Crystals that contain aluminium: screening by transverse speed of sound

Search among 10 crystals that contain aluminium for one with a transverse speed of sound of 2.73 km/s, with a tolerance of 0.08 km/s. The transverse speed of sound of each candidate is calculated in turn, with PET-MAD-S 1.6 in UPET.

Mean nearest-neighbour distances for each candidate, from earlier calculations:

```
candidate,structure,mean nearest-neighbour distance (Å)
Ca4AlBi,P4mm,3.209
Al3In3Sb2AsP3,Amm2,2.509
AlGaAg2Se4,I-4,2.467
Al4AsP3,R3m,2.380
La3AlN,Pm-3m,2.745
Ti4AlSbC2,P-6m2,2.321
Al8Sb4AsP3,I-4m2,2.485
Ta3Al2C5,C2/m,2.150
Ti3VAl2N2,P3m1,2.232
Al3GaSbAs3,R3m,2.498
```

For crystals that contain aluminium, past results show a larger mean nearest-neighbour distance usually together with a lower transverse speed of sound. Candidates are picked accordingly.

1. The search starts with Al4AsP3, whose transverse speed of sound comes out at 4.09 km/s.
2. The result lies above the target, so the search moves to a larger mean nearest-neighbour distance. La3AlN, at 2.745 Å, gives 2.74 km/s.

Found it. This crystal meets the tolerance after two runs.